Biaxial strain in the (0001) plane and the mean nearest-neighbour distance of CdBr2 (R-3m)

At which biaxial strain in the (0001) plane does the mean nearest-neighbour distance of CdBr2 (R-3m) reach 2.8218 Å, within 0.0010 Å? Calculations with rev-vdW-DF2 in VASP answer this. The calculations can be done at -1.2, 0, +1.2 and +2.4 % only.

First, a run at 0 %. It gives 2.8022 Å. The value so far is too low. It is known that stretching a crystal usually moves its atoms apart. The next run therefore used +2.4 % and gave 2.8222 Å. This meets the target of 2.8218 Å within the tolerance. The search ends after two runs. The runs suggest, by interpolation, that 2.8218 Å is reached exactly at about +2.35 %.